# Screening crystals that contain oxygen by density

We look for the crystal among 9 crystals that contain oxygen whose density is 6.97 g/cm³, within 0.10 g/cm³, and calculate the density of one candidate at a time with PBEsol in CP2K. We already know the mean atomic mass of every candidate and list it below.

\begin{tabular}{lr}
\hline
candidate & mean atomic mass (u) \\
\hline
CsFeMo2O8 (P-3m1) & 42.39 \\
BaCaNb2O6 (P4mm) & 45.92 \\
V2CdO6 (C2/m) & 34.48 \\
Lu4ZrSe4O4 (C2/m) & 90.08 \\
Mg2ZrHfO6 (I4/m) & 41.43 \\
WO3 (P-42\_1m) & 57.96 \\
Sr2HfTiO6 (Pmm2) & 49.76 \\
Sr2ZrHfO6 (I4/m) & 54.09 \\
TaVO5 (I4mm) & 44.56 \\
\hline
\end{tabular}

For crystals that contain oxygen, earlier results link a higher mean atomic mass to a higher density in most cases, and the search relies on this link.

We begin with CsFeMo2O8 and obtain 3.71 g/cm³. That is too low, so the next candidate has a higher mean atomic mass: Lu4ZrSe4O4, at 90.08 u. It gives 8.11 g/cm³. Since the value is too high, the search moves to WO3, whose mean atomic mass is lower at 57.96 u. Its result is 7.00 g/cm³. This matches the target of 6.97 g/cm³, and the search stops after three runs.